The target is a band gap of 7.9 eV for MgSiO3 (C2/m), within 0.1 eV, and the setting to be found is the biaxial strain in the (100) plane. All runs use PBE0@PBE in GPAW 26.7.0. The calculations were performed on crystal structures previously relaxed with LDA. Runs are possible at -3, -1.5, 0, +1.5 and +3 % and at no other setting.

A first run at 0 % gives 7.5 eV.
The value is below the target. With only one run it is not yet clear which direction raises it, so the next run is at +1.5 %, which gives 7.2 eV.
The straight line through the last two points crosses the target at about −2.0 %. Running at −1.5 %, the closest available setting, gives 7.7 eV.
From the last two runs, a linear estimate places the target near −2.7 %. The run at −3 %, the nearest available setting, gives 7.9 eV.
The value falls within the tolerance of the target, which completes the search in four runs.